Using PET-OMAD-S in UPET 0.3.1, I looked for the biaxial strain in the (001) plane at which the maximum zone-centre phonon frequency without LO shift of CaCdO2 (P4/mmm) equals 395 cm⁻¹ to within 2 cm⁻¹. The settings available to me were limited to 0, +1.2, +2.4 and +3.6 %.

I started at +2.4 % and got 416 cm⁻¹.

That is too high, and one run does not tell me which way to go, so I tried +1.2 % next. It gives 405 cm⁻¹.

Drawing a straight line through the last two results, I expect the target near +0.1 %. I ran the closest available setting, 0 %, and got 396 cm⁻¹.

That is close enough to the target of 395 cm⁻¹, so the search ends after three runs.